Which of 11 crystals that contain iron has a maximum zone-centre phonon frequency without LO shift of 332.43 cm⁻¹, within 20.00 cm⁻¹? The maximum zone-centre phonon frequency without LO shift is calculated for one candidate at a time, with MACE-MPA-0 in MACE 0.3.16.

The following table gives the mean nearest-neighbour distance of each candidate. All values come from earlier calculations.

| candidate | mean nearest-neighbour distance (Å) |
|---|---|
| Fe5Rh4Ir (P4/m) | 2.6094 |
| Fe2Co3Pt (Cmmm) | 2.4657 |
| CrFeP2 (P-3m1) | 2.2670 |
| Fe2CoNi8Pd (P4/mmm) | 2.5021 |
| FeCoNi2B4 (Pm) | 1.9514 |
| Fe2CoNi4Pd (C2/m) | 2.5482 |
| Mn3Ga2Fe3C2 (P-4m2) | 2.0591 |
| HfFeCoNi (P4mm) | 2.5858 |
| Ti4FeCoIr2 (R-3m) | 2.6279 |
| FeCoNi2 (Pmmm) | 2.4691 |
| V7Fe (I4/mmm) | 2.5469 |

Known trend for crystals that contain iron: as mean nearest-neighbour distance rises, maximum zone-centre phonon frequency without LO shift mostly falls. The choice of candidates follows this.

First: V7Fe. Result: 289.22 cm⁻¹. That is too low. Next comes a crystal with a smaller mean nearest-neighbour distance: Fe2CoNi8Pd, at 2.5021 Å. It gives 255.55 cm⁻¹. Unexpected: Fe2CoNi8Pd ends up further from the target. The mean nearest-neighbour distance is not the whole story. The search continues. Since the last result is too low, tried FeCoNi2 (a smaller mean nearest-neighbour distance, 2.4691 Å) and got 257.55 cm⁻¹. The value is too low, so the search moves to a smaller mean nearest-neighbour distance. Fe2Co3Pt has 2.4657 Å, and its result is 242.83 cm⁻¹. Fe2Co3Pt went the wrong way. So the mean nearest-neighbour distance alone does not decide the result. The search continues. Since the result was too low, the search moved to CrFeP2, a crystal with a smaller mean nearest-neighbour distance of 2.2670 Å. Its value was 339.00 cm⁻¹. This is the crystal the search was for. The search ends.